# Searching crystals of space group P3m1 that contain nitrogen for a target density

Among 10 crystals of space group P3m1 that contain nitrogen, we look for one with a density of 3.66 g/cm³ within 0.30 g/cm³. PBEsol calculations in VASP 6.6.1 handle one candidate after the other. Each candidate comes with a known mean atomic mass, listed below.

```
candidate     mean atomic mass (u)
Al5GaN6                      24.06
TaNbN                        95.95
Nb2VCN2                      46.13
HfNbMo2N4                    64.92
GaAl3N4                      25.84
In4SbAsN2                    85.50
Al5InSbN5                    36.79
Al3Ga4BAs4N4                 45.40
ScAl4BN6                     20.64
BSbN2                        40.15
```

In earlier results, crystals of space group P3m1 that contain nitrogen whose mean atomic mass is higher mostly show a density that is higher. The choice of candidates relies on this.

We start with BSbN2, whose density comes out as 6.29 g/cm³.

That is too high, so the next candidate has a lower mean atomic mass: ScAl4BN6, at 20.64 u. It gives 3.31 g/cm³.

A linear estimate from the last two results places the target near a mean atomic mass of 22.93 u. The closest remaining candidate is Al5GaN6, at 24.06 u, which yields 3.76 g/cm³.

With this result inside the tolerance, the search is complete.